We look among 10 crystals of three elements for one whose band gap equals 5.27 eV to within 0.10 eV. Each candidate in turn receives an r2SCAN calculation in GPAW. The crystal structures used here come from an earlier relaxation with PBE.

For every candidate the mean atomic mass is already known. The table gives it.

```
candidate	structure	mean atomic mass (u)
V2WGe6	C222	80
Zr3GeO8	C2/m	40
GeSnN2	Ima2	55
Sc2PI3	P4/mmm	84
GaAlN2	R3m	31
GaCuS2	I-42d	49
Si2GeO6	C2	25
ZrTaGe2	Pmmm	104
ZnIn2Ge	Cmcm	92
Li7Au2N3	R-3m	40
```

The choice of the next candidate follows a trend seen in earlier results for crystals of three elements: a higher mean atomic mass mostly comes with a smaller band gap.

A first calculation, for GeSnN2, returns 0.97 eV. Too low a value calls for a lower mean atomic mass. With 25 u, Si2GeO6 fits, and its calculation yields 5.29 eV. The crystal therefore satisfies the condition, and the search stops here.